Goal: find the share of Si replaced by In at which ZrHfTi2Si4 (Pm) has a distance to the site's neighbours of 2.85 Å within 0.01 Å, using SevenNet-0 calculations in SevenNet 0.13.0. Runs are possible only at 0, 6.25, 12.5 and 25 %.

A first calculation at 0 % returns 2.65 Å. With the first run at a limit of the range and its value too low, the remaining choices all lie on one side. The run at 12.5 % yields 2.80 Å. Moving further in the same direction, a run at 25 % yields 2.84 Å. This falls within the tolerance, so the search for 2.85 Å ends with three runs.